Here we look for a crystal with a Fermi velocity of 4.83 ×10⁵ m/s, within 0.30 ×10⁵ m/s, among 12 crystals that contain tin. One candidate at a time is calculated with PBEsol using GPAW. Here is the mean nearest-neighbour distance of every candidate, taken from earlier calculations:

```
candidate          mean nearest-neighbour distance (Å)
TiNi2Sn (Heusler)                                2.614
Ca2SnSb (Amm2)                                   3.094
LiPdSn2 (Heusler)                                2.892
HfGeSnC (P3m1)                                   2.251
Co2NiSn (Heusler)                                2.533
Na2HgSn (F-43m)                                  3.119
CoPdSn2 (P-3m1)                                  2.600
ScNi2Sn (Heusler)                                2.672
Li2AgSn (F-43m)                                  2.810
Ni3Sn (Fm-3m)                                    2.531
Cu2PdSn (Heusler)                                2.659
YSn3 (Fm-3m)                                     3.253
```

Earlier results for crystals that contain tin show that those with a larger mean nearest-neighbour distance mostly have a higher Fermi velocity. We can use this to guide the choice. To start, we calculate Li2AgSn and obtain 10.21 ×10⁵ m/s. Because the result is too high, we choose HfGeSnC, whose mean nearest-neighbour distance of 2.251 Å is smaller. Its result is 3.71 ×10⁵ m/s. Because the result is too low, we choose Ni3Sn, whose mean nearest-neighbour distance of 2.531 Å is larger. Its result is 4.80 ×10⁵ m/s. Here we have found the crystal we wanted, after three runs.